**Formation energy of Nb3B2 (P4/mbm) as a function of share of B replaced by C**

The aim is to find the share of B replaced by C at which the formation energy of Nb3B2 (P4/mbm) equals -0.275 eV/atom to within 0.020 eV/atom. Calculations were performed with r2SCAN in the unnamed plane-wave code. The computed settings are restricted to 0, 25, 50, 75 and 100 %.

At 0 %, the first calculation yields -0.716 eV/atom. An end setting was used first and its value is too low. Only one side is left to search, and 50 % comes next, with -0.507 eV/atom. Moving on in the same direction to 100 % gives -0.287 eV/atom. This value lies within the tolerance of the target, and the search stops here.

Table of all runs, in order of execution:

<table>
<tr><th>share replaced (%)</th><th>formation energy (eV/atom)</th></tr>
<tr><td>0</td><td>-0.716</td></tr>
<tr><td>50</td><td>-0.507</td></tr>
<tr><td>100</td><td>-0.287</td></tr>
</table>